Screening of crystals with the zinc-blende structure for a target minimum direct gap

Among 10 crystals with the zinc-blende structure, a crystal with a minimum direct gap of 1.984 eV within 0.080 eV is sought. The candidates are calculated one after another with HSEsol in VASP 6.6.1. The calculations were carried out on structures that had already been relaxed with PBE. Each candidate's mean atomic mass, already known, is given in the table below.

| candidate | mean atomic mass (u) |
|---|---|
| ZnSe | 72.2 |
| CuBr | 71.7 |
| CdTe | 120.0 |
| GaP | 50.3 |
| AlP | 29.0 |
| GaAs | 72.3 |
| GaSb | 95.7 |
| CuCl | 49.5 |
| MgTe | 76.0 |
| GaN | 41.9 |

Among crystals with the zinc-blende structure, a higher mean atomic mass has been found in earlier results to go mostly with a smaller minimum direct gap, and the selection was guided accordingly. The first candidate is CdTe, for which a minimum direct gap of 1.233 eV is obtained. The result lies below the target. Accordingly, GaSb, whose mean atomic mass of 95.7 u is lower, is calculated next and gives 0.397 eV. For GaSb, the result departs from the target rather than approaching it, which shows that the mean atomic mass does not fully determine the outcome. The search proceeds. To raise the result, a crystal with a lower mean atomic mass is selected: GaP (50.3 u). Its calculation yields 2.457 eV. To lower the result, a crystal with a higher mean atomic mass is selected: CuBr (71.7 u). Its calculation yields 2.007 eV. This crystal meets the target within the tolerance and is thus the one being looked for.